# Thickness of a film with (100) faces and the density of states near the Fermi level of Rh5Ru (C2/m)

For Rh5Ru (C2/m), the thickness of a film with (100) faces is sought at which the density of states near the Fermi level equals 1.19 states/eV per atom, with a tolerance of 0.01 states/eV per atom. The values are obtained from calculations with PBEsol in Quantum ESPRESSO. For this purpose, computations are limited to the values 5.7, 11.3, 17 and 22.7 Å.

A first calculation is carried out at 5.7 Å and returns 1.34 states/eV per atom. A result above the target at the outermost setting leaves only one direction open for the search. The calculation proceeds to 17 Å, which gives 1.19 states/eV per atom. The value falls within the accepted tolerance, which brings the search to an end after two runs.